For KF (rock salt), the thickness of a film with (001) faces is changed until the electron affinity is 0.344 eV, within 0.004 eV. All runs are done with SCAN in VASP. These calculations start from structures relaxed with a different method, PBEsol. Only the values 5.3, 10.6, 15.9 and 21.2 Å can be sampled in the calculations.

At 15.9 Å, the first run gives 0.327 eV. Too low so far. To find the direction, a second run is made at 21.2 Å, giving 0.322 eV. The direction was wrong. A run on the other side, at 10.6 Å, gives 0.344 eV. The value is within the tolerance. No further runs are needed. The search took three runs.